Here the search runs over 13 crystals of four elements. The aim is a formation energy of -0.408 eV/atom, within 0.100 eV/atom, and each candidate is calculated separately with PBEsol in VASP. The table below lists the mean nearest-neighbour distance of each candidate, as known from earlier calculations.

| candidate | structure | mean nearest-neighbour distance (Å) |
|---|---|---|
| CaCu2GeTe4 | I-4 | 2.6332 |
| AlIn3Sb2P2 | Amm2 | 2.5626 |
| ZnHg5Te3Se3 | Cm | 2.6527 |
| Ga3In5Sb5P3 | Pm | 2.5637 |
| Al4AgAu3O8 | Imm2 | 1.9582 |
| InCuSeS | P-4 | 2.3714 |
| YSc2AlN4 | R-3m | 2.2173 |
| CaLaAlO4 | I4mm | 2.0419 |
| HfTi3TaN5 | R3m | 2.1392 |
| Na3TaNb2O9 | Cmmm | 2.1293 |
| KLaTiO4 | I4mm | 2.1022 |
| CrW2TeO12 | Imm2 | 1.8133 |
| AlIn2Sb2P | Imm2 | 2.6249 |

Earlier results for crystals of four elements show that those with a larger mean nearest-neighbour distance mostly have a higher formation energy. This guides the choice of the next candidate.

We begin with KLaTiO4 and obtain -3.024 eV/atom. To bring the value up, we move to a larger mean nearest-neighbour distance and take CaCu2GeTe4, at 2.6332 Å. The calculation gives -0.297 eV/atom. A straight line through the last two results puts the target at a mean nearest-neighbour distance of about 2.6116 Å. Of the remaining candidates, AlIn2Sb2P comes nearest, at 2.6249 Å, and it gives -0.119 eV/atom. Contrary to the rule of thumb, AlIn2Sb2P lies further from the target. Evidently the mean nearest-neighbour distance is not the whole story, and we continue. To bring the value down, we move to a smaller mean nearest-neighbour distance and take AlIn3Sb2P2, at 2.5626 Å. The calculation gives -0.124 eV/atom. Too high. Following the rule of thumb, we choose InCuSeS, whose mean nearest-neighbour distance of 2.3714 Å is smaller, and find -0.457 eV/atom. The search ends with InCuSeS, whose value of -0.457 eV/atom is close enough to -0.408 eV/atom. It took five runs.